We looked for a crystal with a maximum zone-centre phonon frequency without LO shift of 800.36 cm⁻¹, give or take 40.00 cm⁻¹, among 10 crystals that contain lithium. Candidates were calculated one by one with MACE-MPA-0 in MACE. Here is the mean nearest-neighbour distance for each candidate, taken from earlier calculations.

| candidate | structure | mean nearest-neighbour distance (Å) |
|---|---|---|
| LiAg3I4 | C2/m | 3.04 |
| LiZnP2HO7 | P-1 | 1.53 |
| SrLi8MgB4O12 | P2/m | 1.64 |
| LiMgGa2 | P2/m | 2.83 |
| Li6HgCl8 | Fm-3m | 2.63 |
| Na3LiCl4 | P-43m | 2.55 |
| Li2TaSbO6 | P4/m | 2.07 |
| CaLi2Si2O6 | R-3 | 1.73 |
| Li2InPd | F-43m | 2.78 |
| LiCu3O8 | Amm2 | 1.77 |

In earlier results for crystals that contain lithium, the ones with a larger mean nearest-neighbour distance have mostly had a lower maximum zone-centre phonon frequency without LO shift. We use this to pick the next candidate.

The first candidate is LiAg3I4, with a maximum zone-centre phonon frequency without LO shift of 158.75 cm⁻¹. Too low. We move to a smaller mean nearest-neighbour distance and try Na3LiCl4 (2.55 Å), which gives 273.14 cm⁻¹. That is too low, so next comes a crystal with a smaller mean nearest-neighbour distance: Li2TaSbO6, at 2.07 Å. It gives 822.89 cm⁻¹. This crystal is the one we were after, and the search ends.